## Matching a target formation energy among crystals that contain oxygen

Among 17 crystals that contain oxygen, one with a formation energy of -1.2143 eV/atom, within 0.0700 eV/atom, was sought. Candidates were calculated one after another with GAM, using VASP.

The following table lists the mean nearest-neighbour distance of every candidate, as obtained in earlier calculations.

| candidate | structure | mean nearest-neighbour distance (Å) |
|---|---|---|
| AlWO4 | C2/m | 1.9166 |
| YCuO2 | R-3m | 1.9786 |
| AlFeO3 | R3c | 1.9083 |
| BaSrSnO4 | Cmc2_1 | 2.2238 |
| Lu2NiO4 | I4/mmm | 2.0323 |
| KBaHf2O6 | Fm-3m | 2.2709 |
| La2NiO4 | I4/mmm | 2.1555 |
| Na2InH4BrO4 | P4/nmm | 1.4359 |
| Y2O3 | P-3m1 | 2.2870 |
| WO3 | P4/nmm | 1.8089 |
| KBaTa2O6 | Fm-3m | 2.2108 |
| KBaV2O6 | Fm-3m | 2.1236 |
| Sc2O3 | C2/m | 2.0473 |
| Na2InH4ClO4 | P4/nmm | 1.4177 |
| BaCaSnO4 | Cmc2_1 | 2.1952 |
| BaMg2O3 | Immm | 2.1813 |
| ZnSnO3 | I4/mcm | 2.0946 |

The search was guided by a trend seen earlier for crystals that contain oxygen: where the mean nearest-neighbour distance was larger, the formation energy was mostly lower. BaCaSnO4 was calculated first. Its formation energy was -2.0667 eV/atom. The result was too low, so a crystal with a smaller mean nearest-neighbour distance was taken next: AlFeO3, whose mean nearest-neighbour distance is 1.9083 Å. It gave -1.6570 eV/atom. A candidate with a smaller mean nearest-neighbour distance was needed because the result was too low. WO3, with 1.8089 Å, gave -1.7405 eV/atom. For WO3, the result departed from the target in spite of its mean nearest-neighbour distance, so the rule of thumb did not fully hold. To raise the value, Na2InH4BrO4 was calculated next, its mean nearest-neighbour distance being 1.4359 Å and thus smaller. The result was -1.2598 eV/atom. With this result the crystal sought was found, and no further candidates were calculated.